At which biaxial strain in the (100) plane does CaMgHN (I4_1md) reach a volume per atom of 13.93 Å³, within 0.03 Å³? We answer this with PBE calculations in VASP. Only the settings -1.5, -0.75, 0, +0.75 and +1.5 % are available for runs.

Starting at 0 %, the calculation yields 13.60 Å³. It is known that stretching a crystal usually gives it more volume. As the current value is too low, the search moves to +0.75 % and obtains 13.76 Å³.

From a straight line through the two latest results, the target should lie near +1.55 %. The closest setting, +1.5 %, gives 13.92 Å³. That is close enough to the target of 13.93 Å³, and the search stops here.